**Identification of a crystal with a target work function among sheets that contain niobium**

Among 12 sheets that contain niobium, the one with a work function of 5.43 eV, within 0.04 eV, was sought. The work function was calculated for one candidate at a time at the r2SCAN+D3(BJ) level with the unnamed plane-wave code. Earlier calculations provide the mean nearest-neighbour distance for every candidate. These values are given below.

| candidate | form | mean nearest-neighbour distance (Å) |
|---|---|---|
| Nb2PdSe2S4 | 2 layers | 2.426 |
| NbS2 | 5 layers | 2.472 |
| Nb2W2MoS10 | 2 layers | 2.411 |
| NbMoS4 | 2 layers | 2.419 |
| HfTaNb2S8 | 2 layers | 2.468 |
| Ta3NbS8 | 3 layers | 2.465 |
| ZrHf2Nb2S10 | 2 layers | 2.503 |
| TiNbSe | single layer | 2.654 |
| NbSnS4 | 2 layers | 2.474 |
| NbSnSeS3 | single layer | 2.476 |
| Nb3ReSe8 | 2 layers | 2.559 |
| NbW2S6 | 2 layers | 2.410 |

Earlier results for sheets that contain niobium show that those with a larger mean nearest-neighbour distance mostly have a smaller work function. This trend was used to guide the choice of candidates.

The calculation for Ta3NbS8, chosen as the first candidate, yielded 5.27 eV. Since the value fell short of the target, Nb2PdSe2S4, with a smaller mean nearest-neighbour distance of 2.426 Å, was calculated next, yielding 5.44 eV. This crystal is therefore the one that was sought, and the search was ended.